**Which value of the biaxial strain in the (001) plane brings W3Mo5N8 (Cm) to the wanted density**

My goal was a density of 11.309 g/cm³ for W3Mo5N8 (Cm), within 0.020 g/cm³, by adjusting the biaxial strain in the (001) plane. I did the calculations in SIESTA 5.4.2 at the PBE level. Runs are possible only at 0, +1, +2 and +3 %.

The first calculation was at 0 %. It came out at 11.595 g/cm³. The last result was too high, and since stretching a crystal usually lowers its density, +1 % was the sensible next setting. That run gave 11.449 g/cm³. Following a straight line through the last two results, I expected the target near +2.0 %. So I tried +2 %, the nearest setting, and got 11.305 g/cm³. That meets the target: at +2 % the value is 11.305 g/cm³. It took three runs in all.